The target is a volume per atom of 16.999 Å³ for RhSn (P2_13), within 0.006 Å³. The setting to vary is strain along [110] under uniaxial stress. Each run uses PET-MAD-S 1.6 in UPET. The settings at which a calculation may be performed are restricted to -1, -0.5, 0, +0.5 and +1 %.

The first run is at +0.5 %. It gives 17.098 Å³.
So far the result was too high. It is known that stretching a crystal usually gives it more volume. That pointed to 0 % as the next setting. The run gave 17.062 Å³.
The last two runs give a straight line. That line hits the target at roughly −0.88 %. So the next run is at −1 %. It yields 17.003 Å³.
The target is 16.999 Å³, and this is within the tolerance. We stop here.